## A search for minimum direct gap among crystals that contain copper

Here we search 10 crystals that contain copper for a minimum direct gap of 0.835 eV, to within 0.070 eV. Each candidate is calculated in turn with TPSS, using VASP. The table below shows each candidate's mean nearest-neighbour distance, as found in earlier calculations.

| candidate | structure | mean nearest-neighbour distance (Å) |
|---|---|---|
| Sr2Cu2SeSF2 | P4mm | 2.4595 |
| CuScO2 | R-3m | 1.9173 |
| CuSbF4 | R-3m | 2.2451 |
| TaCu3S4 | P-43m | 2.3397 |
| CuAsF4 | R-3m | 2.1113 |
| InCuO2 | R-3m | 1.9395 |
| Cu2O | Pn-3m | 1.8562 |
| CuPF4 | R-3m | 1.8886 |
| NaCu3O2 | R-3m | 1.9065 |
| CuBiF4 | R-3m | 2.3317 |

The choice is guided by a trend seen earlier for crystals that contain copper: those with a larger mean nearest-neighbour distance tend to have a larger minimum direct gap.

The search opens with CuSbF4, and the result is 1.065 eV. That is too high, so a crystal with a smaller mean nearest-neighbour distance is next: CuAsF4, whose mean nearest-neighbour distance is 2.1113 Å. It gives 0.803 eV. That matches 0.835 eV closely enough, so this crystal is the one.